### Looking for the right ionisation energy among films that contain gallium

The search here runs through 9 films that contain gallium, looking for an ionisation energy of 5.384 eV within 0.050 eV. Each candidate is calculated in turn with r2SCAN, using the unnamed code.

The table below lists the band gap of each candidate, taken from earlier calculations.

| candidate | crystal structure | film | band gap (eV) |
|---|---|---|---|
| Ga3AsN2(010) | Cmc2_1 | 8.9 Å | 1.5 |
| Ga3In3Sb2As4(010) | Cm | 19.2 Å | 0.5 |
| InGaZnO4(11-20) | R3m | 8.4 Å | 1.9 |
| Ga3As2P(100) | Imm2 | 5.9 Å | 0.6 |
| Al4GaAsP4(11-20) | R3m | 3.9 Å | 2.5 |
| GaIn2P3(11-20) | P3m1 | 6.1 Å | 0.9 |
| GaAs(10-10) | wurtzite | 7.0 Å | 1.5 |
| LuGaO3(001) | C2/m | 11.9 Å | 2.2 |
| GaIn4Sb5(100) | I-4m2 | 4.6 Å | 1.0 |

For films that contain gallium, earlier calculations suggest that the ionisation energy is mostly higher when the band gap is larger. The choice of candidates follows that trend. Starting with GaIn4Sb5(100), the calculation gives 4.974 eV. Below the target, then. Next in line is Ga3AsN2(010), chosen for its larger band gap of 1.5 eV, and it gives 5.408 eV. The search stops at Ga3AsN2(010), whose value of 5.408 eV meets the target.